Calculations with PBEsol in VASP determine which biaxial strain in the (010) plane brings the in-plane stress of WMoSi4 (Cmme) to -10.40 GPa, within 1.00 GPa. The available settings are restricted to -2, -1, +1 and +2 %.

At +1 %, the first calculation yields 4.94 GPa. With the result too high, the search turns to the side indicated by physics: more stretching needs more tensile stress. Accordingly, -1 % is run next and returns -5.33 GPa. A straight line through the two latest results gives about -2.0 %. The nearest setting that can be used is -2 %. It gives -11.04 GPa. That lies within the tolerance, so no further run is needed. Total: three runs.